In this example we had 14 crystals of space group P-3m1 and wanted to find one with a maximum zone-centre phonon frequency without LO shift of 539.8 cm⁻¹, within 20.0 cm⁻¹. We calculated the maximum zone-centre phonon frequency without LO shift with MACE-MPA-0 in MACE 0.3.16, one candidate at a time. Earlier calculations had given us the bulk modulus for each candidate. The table below lists them.

```
candidate,bulk modulus (GPa)
In2Ni3Au,135.07
NbMo2N3,379.66
YbLuAl2O6,155.66
Au3PdSn4,77.92
LaIn2BiO6,126.35
Ti2CrN3,243.47
HfW3Mo2N6,381.06
YScMn2O6,156.20
Ti2NbN3,270.54
CdSnPb4Te6,39.19
Zn3Te2Se,54.70
Ba3Hf2SnO9,149.55
HfW2CN2,252.19
NiSn2,67.68
```

From earlier results we knew that, for crystals of space group P-3m1, the maximum zone-centre phonon frequency without LO shift mostly rose with the bulk modulus. So when we needed a higher maximum zone-centre phonon frequency without LO shift, we looked at candidates with a higher bulk modulus. The first candidate was NbMo2N3, and its maximum zone-centre phonon frequency without LO shift came out as 605.2 cm⁻¹. Too high. We moved to a crystal with a lower bulk modulus and chose Ti2NbN3, at 270.54 GPa. Its result was 551.2 cm⁻¹. That was close enough, and we had found the crystal we were after.